The question was which of these 15 crystals of space group Pmm2 has a maximum zone-centre phonon frequency without LO shift of 689.6 cm⁻¹, give or take 20.0 cm⁻¹. I ran the candidates one by one with MACE-MPA-0 in MACE 0.3.16.

These are the mean nearest-neighbour distances from earlier calculations, one per candidate.

```
candidate	mean nearest-neighbour distance (Å)
Ca2Ag2SbAs	2.8187
Ga4BiSb3	2.6948
Li2Ag2BrCl3	2.6671
Ti3NbO8	1.8914
MgCdSnO3	2.0429
In2CuAg	2.8325
Hf2TiTaSi4	2.6487
Zn3Ni3Sn2	2.5622
TiNbCN	2.2090
Zr3Ti4VSi8	2.6017
Ca2ZnCdO4	2.2926
Zr3Ti4TaSi8	2.6228
FeCo2Ni	2.4900
NbW2MoC4	2.1968
ZrTiSi2	2.6508
```

Among crystals of space group Pmm2, a larger mean nearest-neighbour distance mostly goes with a lower maximum zone-centre phonon frequency without LO shift. That guides the choice here. The first candidate was FeCo2Ni. Its maximum zone-centre phonon frequency without LO shift came out at 243.4 cm⁻¹. The value was too low, so the next candidate needed a smaller mean nearest-neighbour distance. Ti3NbO8 has 1.8914 Å. Its result was 799.1 cm⁻¹. The last two results, on a straight line, call for a mean nearest-neighbour distance near 2.0094 Å. Among the remaining crystals, MgCdSnO3 is closest with 2.0429 Å. Its result was 632.3 cm⁻¹. The search came up empty after three runs. For a target of 689.6 cm⁻¹, the results and the search rule say the mean nearest-neighbour distance should lie between 1.8914 Å and 2.0429 Å. No untried candidate does. MgCdSnO3 was the closest, at 632.3 cm⁻¹.